Which of 8 films with (001) faces has an electron affinity of 1.12 eV, within 0.10 eV? The electron affinity is calculated for one candidate at a time, with r2SCAN+D4 in VASP 6.6.1. Before these calculations, the structures were relaxed with r2SCAN.

Earlier calculations give the band gap of each candidate. The table lists them.

\begin{tabular}{lrrr}
\hline
candidate & crystal structure & film & band gap (eV) \\
\hline
BaCeO3(001) & Pnma & 12.4 Å & 2.296 \\
YbTe(001) & rock salt & 12.5 Å & 1.942 \\
MgH2(001) & rutile & 18.0 Å & 4.023 \\
NaMgSb(001) & P4/nmm & 7.6 Å & 1.770 \\
CsI(001) & rock salt & 15.6 Å & 4.493 \\
NaHS(001) & P2\_1/m & 11.6 Å & 3.977 \\
LiInSi2O6(001) & C2/c & 5.1 Å & 1.832 \\
InAs(001) & Pa-3 & 11.1 Å & 0.617 \\
\hline
\end{tabular}

The rule for films with (001) faces is simple. A larger band gap mostly comes with a smaller electron affinity. So band gap guides the search.

We begin with InAs(001) and get 4.39 eV. Above the target. The next candidate, MgH2(001), has a larger band gap of 4.023 eV. It gives 1.66 eV. The result is above the target. We pick a crystal with a larger band gap. This is CsI(001), at 4.493 eV. It gives 1.17 eV. This crystal matches the target. The search ends.